This section finds the biaxial strain in the (001) plane at which Zn5TeSeS3 (Imm2) has a mean nearest-neighbour distance of 2.3805 Å, within 0.0005 Å. The runs use PET-OMAD-S in UPET 0.3.1. The calculations cover only the settings -1.5, -1, -0.5 and 0 %.

The first setting is 0 %. It gives 2.3842 Å. The next run uses -1 % and gives 2.3773 Å. This choice follows from the last result, which was too high, and from the fact that stretching a crystal usually moves its atoms apart.

A straight line through the last two points crosses the target at about -0.54 %. The run at -0.5 %, the nearest setting, gives 2.3806 Å. This is within the tolerance. The search ends here.